Crystals that contain indium screened for band gap

Which of 16 crystals that contain indium has a band gap of 3.61 eV, within 0.20 eV? The band gap is calculated with mBJ in VASP, one candidate at a time. The structures had been relaxed with PBEsol before these calculations. Known values of mean atomic mass for all candidates:

```
candidate   structure  mean atomic mass (u)
AlIn3O6            R3                  46.7
GaInCu2S4         I-4                  55.0
GaIn3O6            R3                  51.0
CuInS2          I-42d                  60.6
ScIn3O6            R3                  48.5
AlGaIn2P4          Cm                  56.3
AlIn2N3         P-3m1                  49.8
InAsO4         P3_121                  42.3
CsInP2S6         Imm2                  50.2
Al2In2SbP3       Cmm2                  62.3
ScIn5N6            Cm                  58.6
YAlInN3          P3m1                  45.5
AlGaIn2O6        Imm2                  42.2
AlInSe3          R-3c                  75.7
Ga3In3WO12         R3                  48.9
InHF2          P4/mmm                  38.5
```

Among crystals that contain indium, a higher mean atomic mass has mostly gone with a smaller band gap in earlier results, and the search uses this as a guide.

1. For Al2In2SbP3, the first candidate, the band gap comes out at 1.05 eV.
2. Too low. Next is AlIn3O6, whose mean atomic mass is lower at 46.7 u. Result: 3.63 eV.

This is the crystal the search was looking for.